Matching a required maximum gap near the Fermi level within a set of point defects in crystals that contain silicon

Among 16 point defects in crystals that contain silicon, one is sought whose maximum gap near the Fermi level equals 0.45 eV within 0.08 eV. The candidates are calculated one after the other with GFN1-xTB in tblite.

The values of distance to the site's neighbours from earlier calculations are collected in the following table.

\begin{tabular}{lrrr}
\hline
candidate & crystal structure & defect & mean distance to neighbours (Å) \\
\hline
Si5Ge7 & P3m1 & Al-doped, cell of 36 atoms & 2.504 \\
TiSi5C6 & P3m1 & Sb-doped, cell of 48 atoms & 2.102 \\
Si3Ge7 & R3m & Ga-doped, cell of 30 atoms & 2.546 \\
Si8GeSn & R3m & Bi-doped, cell of 40 atoms & 2.655 \\
SiGe5C6 & P31m & P-doped, cell of 36 atoms & 2.290 \\
Si3Ge5 & P3m1 & As-doped, cell of 72 atoms & 2.536 \\
Si3Ge2 & C2/m & P-doped, cell of 30 atoms & 2.420 \\
Si5PbC6 & P3m1 & Al-doped, cell of 36 atoms & 2.132 \\
Si2Ge & P-3m1 & C-doped, cell of 24 atoms & 2.125 \\
Si3Ge6Sn & Cm & P-doped, cell of 30 atoms & 2.430 \\
Si4SnC5 & P3m1 & In-doped, cell of 40 atoms & 2.167 \\
Si2GeC3 & P3m1 & 6.25\% Al & 2.065 \\
Si7Ge & P-42m & P-doped, +2.4\% biaxial strain in the (001) plane, cell of 32 atoms & 2.425 \\
Si7Ge3 & Cm & Al-doped, cell of 30 atoms & 2.482 \\
Si & R-3m & C-doped, +1\% biaxial strain in the (111) plane, cell of 32 atoms & 2.053 \\
Si5GeN8 & R-3m & Sb-doped, cell of 28 atoms & 2.174 \\
\hline
\end{tabular}

Among point defects in crystals that contain silicon, the maximum gap near the Fermi level has in earlier results mostly fallen as the distance to the site's neighbours rises, and the search is guided accordingly.

Starting with Bi-doped Si8GeSn, the calculated maximum gap near the Fermi level is 0.27 eV.

The value is too low. Taking Ga-doped Si3Ge7 next, whose distance to the site's neighbours is 2.546 Å and thus smaller, gives 0.29 eV.

As the value falls short of the target, the next candidate should have a smaller distance to the site's neighbours. This is Al-doped Si7Ge3, at 2.482 Å, which gives 0.23 eV.

The rule of thumb fails for Al-doped Si7Ge3, whose result moved away from the target. The distance to the site's neighbours is thus not decisive on its own, and further candidates are calculated. As the value falls short of the target, the next candidate should have a smaller distance to the site's neighbours. This is P-doped Si7Ge, at 2.425 Å, which gives 0.27 eV.

The last two results, joined by a straight line, point to a distance to the site's neighbours of about 2.168 Å. The nearest candidate left is In-doped Si4SnC5 (2.167 Å), which gives 1.69 eV.

The last two results suggest, by a linear estimate, a distance to the site's neighbours of about 2.392 Å. P-doped Si3Ge2 is closest among those left, at 2.420 Å. It yields 0.41 eV.

This crystal is therefore the one sought, and the search ends.